Using r2SCAN+D3(BJ)-ATM in the unnamed plane-wave code, we calculate the substitution energy of 15 point defects in crystals that contain silicon one at a time until one comes to 1.46 eV, within 0.20 eV.

Before starting, we gather the distances to the site's neighbours of the candidates from earlier calculations, as shown in the table below.

| candidate | crystal structure | defect | mean distance to neighbours (Å) |
|---|---|---|---|
| SiO2 | P4_2/mnm | B-doped, cell of 24 atoms | 1.92 |
| CuAgHgSiSe4 | I-4 | Ga-doped, cell of 32 atoms | 2.61 |
| NbSiC2 | P3m1 | Sc-doped, cell of 32 atoms | 2.14 |
| SiC | P6_3mc | Ga-doped, cell of 32 atoms | 1.99 |
| WMo2Si6 | C222 | P-doped, cell of 36 atoms | 2.61 |
| MgSiO3 | Cmcm | B-doped, cell of 60 atoms | 1.95 |
| ZnCu2SiSe4 | I-4 | Au-doped, cell of 32 atoms | 2.54 |
| Si3Ge2C | Cm | Al-doped, cell of 36 atoms | 2.01 |
| TaSiC2 | P3m1 | As-doped, cell of 48 atoms | 2.23 |
| ZrSiO4 | I4_1/amd | B-doped, cell of 48 atoms | 1.48 |
| Si3GeO8 | Cmmm | F-doped, cell of 48 atoms | 1.95 |
| WSiC2 | P3m1 | Al-doped, cell of 48 atoms | 2.00 |
| MgSiP2 | I-42d | Ag-doped, cell of 40 atoms | 2.50 |
| SrSiO3 | cubic perovskite | Ba-doped, cell of 40 atoms | 2.64 |
| MgCu2SiS4 | Pmn2_1 | Sb-doped, cell of 32 atoms | 2.51 |

For point defects in crystals that contain silicon, earlier results suggest that the substitution energy is mostly lower where the distance to the site's neighbours is larger. We let this guide the search. The first candidate is Ga-doped SiC, and its substitution energy comes out as 2.61 eV. The value is too high. As-doped TaSiC2 has a larger distance to the site's neighbours, namely 2.23 Å, so it comes next, giving 1.57 eV. This crystal meets the target of 1.46 eV within the tolerance, which ends the search after two runs.